A minimum direct gap of 0.58 eV, within 0.02 eV, is targeted for YbMg2Bi2 (P-3m1) by varying the biaxial strain in the (0001) plane. All runs were made in VASP with HSE06. Geometries were taken from a previous relaxation with PBE. The available settings are limited to -2.4, -1.2, 0, +1.2 and +2.4 %.

At 0 %, a value of 0.90 eV is obtained. Because the value lies above the target and the direction is unknown after one run, a run at −2.4 % followed. It gives 1.08 eV. The last step went the wrong way, so +2.4 %, on the other side, is tried next. It gives 0.59 eV. That lies within the tolerance, and no further runs were needed.